Which of 10 crystals of space group R-3m has a maximum atomic spin moment of 2.8 μB, within 0.1 μB? To find out, we run r2SCAN calculations in VASP, one candidate per run. One thing to keep in mind is that the structures were relaxed beforehand with a different method, LDA.

The table below lists the density of states near the Fermi level of each candidate, known from earlier calculations.

| candidate | DOS within 0.2 eV of the Fermi level (states/eV per atom) |
|---|---|
| Fe3Co | 0.309 |
| MnW3 | 0.675 |
| NiPd | 0.649 |
| FeW3 | 0.573 |
| NiPt | 0.657 |
| NaSmS2 | 0.355 |
| NbCrN2 | 0.451 |
| Fe2CO | 0.846 |
| Fe3Rh | 0.407 |
| Mn2Co4GeSb | 0.216 |

We can lean on earlier results here. For crystals of space group R-3m, a higher density of states near the Fermi level mostly comes with a smaller maximum atomic spin moment.

The first candidate is FeW3, and it gives 2.6 μB.

The result lies below the target. The next candidate therefore has a lower density of states near the Fermi level, namely Fe3Rh at 0.407 states/eV per atom, and gives 2.8 μB.

So this is the crystal we were looking for.